Tuning the static permittivity of BiSCl (Pnma) by biaxial strain in the (001) plane

This section determines, by PBE+D3(BJ) calculations in VASP, the biaxial strain in the (001) plane for which the static permittivity of BiSCl (Pnma) is 43.51, within 0.60. No settings other than -1.5, 0, +1.5 and +3 % are accessible to calculation.

The first run, at 0 %, gives 34.57. The value lies below the target. To establish the direction, a second run is made at -1.5 %, with the result 31.41. Drawing a straight line through the two latest results gives about +4.2 % for the target. The run is made at +3 %, the nearest available setting, and yields 43.57. This satisfies the tolerance. In total the search comprised three runs.